**Screening crystals of space group C2 for their band gap**

Among 13 crystals of space group C2, which one has a band gap of 2.088 eV to within 0.200 eV? We calculate the band gap with rSCAN in GPAW 26.7.0, taking one candidate at a time. These calculations start from structures relaxed with PBE, not with the method used for the properties themselves.

The table below gives the mean atomic mass of each candidate, which is known beforehand.

```
candidate,mean atomic mass (u)
SiGe2PbO8,42.38
LiAlAs2O7,26.89
SiGe2SnO8,35.00
Al2Ga2Sb3As,79.20
Al2In2SbAs2P,73.27
CuAuSi4Sn4,84.77
In3Cu7,78.93
AlGa3In2As6,76.28
Si3GeO8,23.74
Si2SnO6,30.10
HfTaSi2Ge2,93.48
HfNbSi2Ge2,78.80
GaTlTeSe,120.17
```

Earlier results for crystals of space group C2 show that those with a higher mean atomic mass mostly have a smaller band gap. We use this to guide the choice among the candidates. For Si3GeO8, the first candidate, the calculation yields 5.330 eV. Since the value is too high, we choose AlGa3In2As6, which has a higher mean atomic mass of 76.28 u. The calculation yields 0.558 eV. This is too low, so the next candidate should have a lower mean atomic mass. We take SiGe2PbO8, with a mean atomic mass of 42.38 u, and obtain 2.062 eV. This value lies within the tolerance of the target, so this crystal is the one we were looking for.